Runs with optB88-vdW in VASP are made on 12 crystals of two elements, one candidate at a time, to find one with a volume per atom of 15.5 Å³ to within 0.9 Å³.

The mean atomic mass of every candidate is already known and is listed below.

<table>
<tr><th>candidate</th><th>structure</th><th>mean atomic mass (u)</th></tr>
<tr><td>GaP</td><td>wurtzite</td><td>50.35</td></tr>
<tr><td>AlP</td><td>CsCl type</td><td>28.98</td></tr>
<tr><td>TaSe2</td><td>CdI2 type</td><td>112.96</td></tr>
<tr><td>RhO2</td><td>fluorite</td><td>44.97</td></tr>
<tr><td>InTe</td><td>rock salt</td><td>121.21</td></tr>
<tr><td>GaAs</td><td>wurtzite</td><td>72.32</td></tr>
<tr><td>BaO2</td><td>I4/mmm</td><td>56.44</td></tr>
<tr><td>Al2O3</td><td>R-3</td><td>20.39</td></tr>
<tr><td>InAs</td><td>wurtzite</td><td>94.87</td></tr>
<tr><td>NbRh</td><td>P4/mmm</td><td>97.91</td></tr>
<tr><td>GaF</td><td>zinc blende</td><td>44.36</td></tr>
<tr><td>HgTe</td><td>zinc blende</td><td>164.09</td></tr>
</table>

Previous results suggest that, for crystals of two elements, the volume per atom is mostly larger where the mean atomic mass is higher. Candidates are picked with this in mind.

1. First up is HgTe, which gives 36.5 Å³.
2. That is too high, so a crystal with a lower mean atomic mass is next: BaO2, whose mean atomic mass is 56.44 u. It gives 17.0 Å³.
3. A straight line through the last two results puts the target at a mean atomic mass of about 48.16 u. Of those left, GaP (50.35 u) is nearest, and it gives 20.8 Å³.
4. The result for GaP moved away from the target, against the rule of thumb, so mean atomic mass is not all that counts. The search goes on. As the result is above the target, the next candidate should have a lower mean atomic mass. Al2O3, at 20.39 u, comes out at 9.1 Å³.
5. By a linear estimate the target sits at a mean atomic mass of about 36.78 u, so the next candidate is GaF, with 44.36 u, the nearest of those left. Result: 22.2 Å³.
6. Linear estimate from the last two results: a mean atomic mass of about 32.10 u. The closest remaining candidate is AlP, at 28.98 u, which gives 15.6 Å³.

This crystal meets the target of 15.5 Å³, so no further candidates need checking.